**A target mean nearest-neighbour distance among crystals that contain tin**

Among 11 crystals that contain tin, I look for one with a mean nearest-neighbour distance of 2.51 Å, allowing 0.03 Å either way. Each candidate is calculated separately with r2SCAN in VASP.

The table below gives the mean atomic mass of each candidate, which is known in advance.

| candidate | mean atomic mass (u) |
|---|---|
| Cd3SnO (Pm-3m) | 94.4 |
| Ge2SnPb (Pmn2_1) | 117.8 |
| Zn2SnPbSb2As2 (Fmm2) | 106.3 |
| CoCu2SnSe4 (I-42m) | 77.6 |
| Ge3Sn (P2_1/m) | 84.1 |
| W2GeSn3 (Cm) | 132.7 |
| Li2CdSn (P-6m2) | 61.2 |
| MgSnTeSe (Ima2) | 87.4 |
| CaHf2SnO6 (Amm2) | 61.2 |
| SnSiO4 (I4_1md) | 35.1 |
| Si3Ge2SnC2 (Pm) | 46.5 |

Within crystals that contain tin, the earlier data show that a higher mean atomic mass usually means a larger mean nearest-neighbour distance. This guides which crystal I look at next.

I start with SnSiO4, whose mean nearest-neighbour distance comes out as 1.81 Å.

The value falls short of the target, so I move to Cd3SnO, whose mean atomic mass of 94.4 u is higher. The calculation gives 2.53 Å.

So this is the crystal the search was after, and I stop here.